Using PBEsol in VASP, we calculate the formation energy of 10 crystals that contain lanthanum one by one until one comes within 0.100 eV/atom of -0.454 eV/atom. Here are the candidates with their known mean atomic mass:

<table>
<tr><th>candidate</th><th>structure</th><th>mean atomic mass (u)</th></tr>
<tr><td>BaLaAu10</td><td>Pmmm</td><td>187.2</td></tr>
<tr><td>La2NiSiTe6</td><td>P4/mmm</td><td>113.0</td></tr>
<tr><td>LaScSe3</td><td>Pnma</td><td>84.2</td></tr>
<tr><td>LaNi3Cu2</td><td>P6/mmm</td><td>73.7</td></tr>
<tr><td>La4Mn3CoSi4</td><td>Pmm2</td><td>74.3</td></tr>
<tr><td>NaLaTa2O7</td><td>I-4m2</td><td>57.8</td></tr>
<tr><td>La5YO9</td><td>P3m1</td><td>61.8</td></tr>
<tr><td>La2Ga11In</td><td>Cm</td><td>82.8</td></tr>
<tr><td>LaHf2TaO8</td><td>I-4</td><td>67.1</td></tr>
<tr><td>LaScFe2O6</td><td>R32</td><td>39.2</td></tr>
</table>

In earlier results for crystals that contain lanthanum, the crystals with a higher formation energy were mostly the ones with a higher mean atomic mass, so we use the mean atomic mass to guide the search. Our first calculation is for LaScFe2O6. The result is -2.385 eV/atom. That is too low. The next candidate, LaScSe3, has a higher mean atomic mass (84.2 u) and gives -1.893 eV/atom. That is too low, so we pick a crystal with a higher mean atomic mass next: La2NiSiTe6, whose mean atomic mass is 113.0 u. It gives -0.540 eV/atom. So this crystal matches within the tolerance, and the search stops here.